Share of Zn replaced by Mg required for a target Young's modulus in ZnO (zinc blende)

Search over share of Zn replaced by Mg for ZnO (zinc blende). Goal: Young's modulus 112.1 GPa ± 0.6 GPa. Each run uses PBEsol in the unnamed plane-wave code. The available settings are limited to 0, 25, 50, 75 and 100 %.

The first run, at 75 %, gives 118.3 GPa. Since the value is too high and a single run gives no direction, the next run is at 100 %. Result: 121.5 GPa. The last two runs, joined by a straight line, put the target near 27 %. The run at 25 %, the closest setting available, gives 111.8 GPa. The target was 112.1 GPa. This result is within tolerance, and the search stops here.